### Finding the biaxial strain in the (001) plane that gives MnCdTe2 (Cm) a target in-plane stress

At which biaxial strain in the (001) plane does the in-plane stress of MnCdTe2 (Cm) reach -0.9 GPa, within 0.1 GPa? I answer this with PBEsol calculations in VASP 6.6.1. My calculations cover -1.5, -0.75, +0.75 and +1.5 % and nothing else.

I start at -0.75 %, which gives -0.5 GPa. So far the result is too high, and more stretching needs more tensile stress. I therefore tried -1.5 % next and got -1.0 GPa. The run at -1.5 % gives -1.0 GPa and meets the target of -0.9 GPa, after two runs in all. Exactly -0.9 GPa would correspond to about -1.350 %, interpolated between the runs.